The question was which of 10 crystals of space group C2/m that contain molybdenum has a density of 4.07 g/cm³, within 0.20 g/cm³. The density had to be calculated with PET-OMat-S in UPET 0.3.1 for one candidate at a time. Below is the mean atomic mass of every candidate, which did not need to be calculated:

```
candidate,mean atomic mass (u)
TiAl6Mo,38.21
Mo3Si4Ge2,60.61
WMo6,108.51
FeNi2Mo2,73.03
WMo5N6,62.30
Ta4WMo3N8,81.72
ReMo4,114.00
WMo3N2,83.28
VMo3N2,61.13
Zr2TaMoC4,63.42
```

For crystals of space group C2/m that contain molybdenum, earlier results indicate that the density is mostly higher where the mean atomic mass is higher. The choice of candidates followed this. I began with WMo6, whose density came out as 11.37 g/cm³. This value is too high. A lower mean atomic mass was called for, so I chose TiAl6Mo, at 38.21 u, which gave 4.12 g/cm³. This is the crystal sought. The search took two runs in total.